**Density of AlGa3In2P6 (Cm) as a function of pressure**

At which pressure does the density of AlGa3In2P6 (Cm) come to 4.777 g/cm³, within 0.020 g/cm³? Runs with LDA in CP2K 2026.2 were made to find out. No runs were possible between or beyond the listed settings, which were 0, 3, 6 and 9 GPa.

The run at 0 GPa came first and gave 4.601 g/cm³.

The result up to this point was too low, and pressure raises the density. The search therefore went on with 3 GPa, which gave 4.768 g/cm³. That met the target of 4.777 g/cm³ within the tolerance, so the search stopped.